For MgAg (CsCl type), the biaxial strain in the (111) plane that gives a density of 6.33 g/cm³, within 0.02 g/cm³, is sought with vdW-DF-C09 calculations in SIESTA 5.4.2. The search is limited to runs at -1.5, -0.75, 0, +0.75 and +1.5 %.

The search starts at 0 % and gets 6.18 g/cm³. The value so far is too low. Since stretching a crystal usually lowers its density, the next run uses -1.5 %, which gives 6.33 g/cm³. That is close enough to 6.33 g/cm³, within tolerance, so no further run is made.